Which of 14 crystals that contain iron has a formation energy of -1.3202 eV/atom, within 0.1000 eV/atom? To find out, I calculated the formation energy with PBEsol in VASP for one candidate after another.

Each candidate is listed below with its mean atomic mass, known in advance.

| candidate | mean atomic mass (u) |
|---|---|
| Sr2CaFeO4 (Pmmm) | 42 |
| FeCuP2O7 (C2) | 27 |
| V2MnFe (P4/mmm) | 53 |
| Sr2YFeO6 (Fm-3m) | 42 |
| FeNiPd2 (P2/m) | 82 |
| MnFeAu2 (Pmmm) | 126 |
| Fe2CoNiB2 (Cm) | 42 |
| Cr3GaFe3Bi (Pm) | 75 |
| Mn2FeAgO6 (R3) | 37 |
| CdFePtPb (P4mm) | 143 |
| Zr6FeS2 (P-62m) | 74 |
| CrFe (P4/nmm) | 54 |
| Fe2Pd (P-3m1) | 73 |
| Al3FeNi2 (P-3m1) | 42 |

For crystals that contain iron, the earlier data suggest a pattern: the mean atomic mass and the formation energy mostly rise together. So when I needed a higher formation energy, I looked at candidates with a higher mean atomic mass.

I started with Al3FeNi2, whose formation energy came out as -0.5686 eV/atom.

Since the result was too high, the next candidate needed a lower mean atomic mass. I chose FeCuP2O7, with 27 u, and got -1.7845 eV/atom.

A straight line through the last two results puts the target at a mean atomic mass of about 33 u. Of the candidates left, Mn2FeAgO6 comes nearest with 37 u, and it gave -1.3555 eV/atom.

That matches the target of -1.3202 eV/atom within the tolerance, which makes this crystal the one sought. The search took three runs.